At what share of Si replaced by Pb does the density of SiGeSn2 (P-4m2) reach 6.013 g/cm³, to within 0.070 g/cm³? We answer this with calculations using PET-OMat-S in UPET. In this exercise the calculations can be carried out only at the settings 0, 33.3, 66.7 and 100 %, so the answer must be chosen from among these values.

A first calculation at 66.7 % yields 5.790 g/cm³. The result falls short of the target. To learn which way to go, we add a run at 100 %, which yields 6.135 g/cm³. The target of 6.013 g/cm³ falls between the results for 66.7 % and 100 %, two neighbouring settings, and neither of these results lies within the tolerance. The nearer is 100 %, at 6.135 g/cm³. If the result changed linearly between the two settings, the target would be reached at about 88 %.